Finding the thickness of a film with (100) faces that gives GaCuO2 (Pna2_1) the wanted surface energy

For GaCuO2 (Pna2_1), we search for the thickness of a film with (100) faces that gives a surface energy of 0.766 J/m², with a tolerance of 0.010 J/m². The calculations use PBEsol in VASP. Calculations are limited to this set: 5.3, 8, 10.7 and 13.3 Å.

The first setting is 5.3 Å, which gives 0.550 J/m². The first run, at the outermost setting, gave a value that is too low. With that, the search can only move in one direction. Next comes 8 Å, with a result of 0.771 J/m². That falls within the tolerance, so the search is finished.